## Adjusting the biaxial strain in the (110) plane to reach a wanted volume per atom in CdAu (CsCl type)

The task is to find the biaxial strain in the (110) plane that brings the volume per atom of CdAu (CsCl type) to 18.325 Å³, within 0.010 Å³. Each run is a calculation with PET-OMAD-S in UPET 0.3.1. The calculations are limited to the settings -0.5, 0, +0.5 and +1 %.

We begin at 0 %. The result is 18.246 Å³.

Physics helps here: stretching a crystal usually gives it more volume. The current value is too low. So we move to +0.5 %. Its result is 18.328 Å³.

The result agrees with the target 18.325 Å³ within the tolerance. We stop after two runs.

If we interpolate between the runs, the exact value 18.325 Å³ lies at roughly +0.482 %.